The aim is to find which of 13 films that contain sodium has an ionisation energy of 6.663 eV, within 0.100 eV. The ionisation energy is calculated for one candidate at a time, with PBE in Quantum ESPRESSO. For each candidate, the band gap is available from earlier calculations. The table that follows gives these values.

```json
[
  {"candidate": "Na2Se(110)", "crystal structure": "antifluorite", "film": "19.4 Å", "band gap (eV)": 1.9},
  {"candidate": "Na2LiF3(10-10)", "crystal structure": "P-3m1", "film": "11.0 Å", "band gap (eV)": 5.1},
  {"candidate": "NaYS2(11-20)", "crystal structure": "R-3m", "film": "8.0 Å", "band gap (eV)": 2.5},
  {"candidate": "NaTaO3(100)", "crystal structure": "Cmcm", "film": "14.4 Å", "band gap (eV)": 3.7},
  {"candidate": "NaCl(110)", "crystal structure": "rock salt", "film": "10.1 Å", "band gap (eV)": 4.2},
  {"candidate": "NaBr(001)", "crystal structure": "rock salt", "film": "6.0 Å", "band gap (eV)": 4.3},
  {"candidate": "K4NaCl5(11-20)", "crystal structure": "R-3m", "film": "6.6 Å", "band gap (eV)": 4.1},
  {"candidate": "Na2BiSbO4(100)", "crystal structure": "C2", "film": "8.8 Å", "band gap (eV)": 1.8},
  {"candidate": "Na2Au2TeSe(010)", "crystal structure": "Amm2", "film": "9.3 Å", "band gap (eV)": 2.0},
  {"candidate": "NaBiSeS(100)", "crystal structure": "Pmn2_1", "film": "6.3 Å", "band gap (eV)": 1.1},
  {"candidate": "Na3Ag2F5(010)", "crystal structure": "Immm", "film": "4.9 Å", "band gap (eV)": 1.7},
  {"candidate": "Na4IrO4(001)", "crystal structure": "I4/m", "film": "7.1 Å", "band gap (eV)": 0.3},
  {"candidate": "NaBiF4(11-20)", "crystal structure": "R-3m", "film": "4.1 Å", "band gap (eV)": 4.4}
]
```

Earlier results for films that contain sodium show that those with a larger band gap mostly have a higher ionisation energy. This guides the choice of candidates.

The search starts with K4NaCl5(11-20), which gives 5.710 eV.

A result that is too low calls for a larger band gap. The candidate Na2LiF3(10-10) has 5.1 eV. It yields 6.667 eV.

This crystal is therefore the one that was sought.